Identification of a crystal with a prescribed density among crystals that contain silicon

Among 10 crystals that contain silicon, a crystal with a density of 3.790 g/cm³ within 0.200 g/cm³ is sought. The candidates are calculated one after another with r2SCAN+rVV10 in VASP 6.6.1.

Known values of the mean atomic mass for the candidates are collected in the following table.

```
candidate    structure  mean atomic mass (u)
Ti3Pt3Si2Ge      P-62m                    95
SiO2            rutile                    20
SiGe3Sn2          P3m1                    81
SiGe5             P3m1                    65
SiGe              Pmm2                    50
SiHCl2          P2_1/c                    25
CrSi2           P6_422                    36
PtSi          wurtzite                   112
TiSiC2            P3m1                    25
NbSiC2             R3m                    36
```

The choice of candidates was guided by earlier results for crystals that contain silicon, according to which those with a higher mean atomic mass mostly show a higher density.

The first candidate is SiHCl2, for which a density of 1.860 g/cm³ is obtained. The value is too low, and SiGe, having a higher mean atomic mass of 50 u, is therefore examined. It gives 3.928 g/cm³. The target of 3.790 g/cm³ is reached within the tolerance, and the search was completed after two runs with this crystal.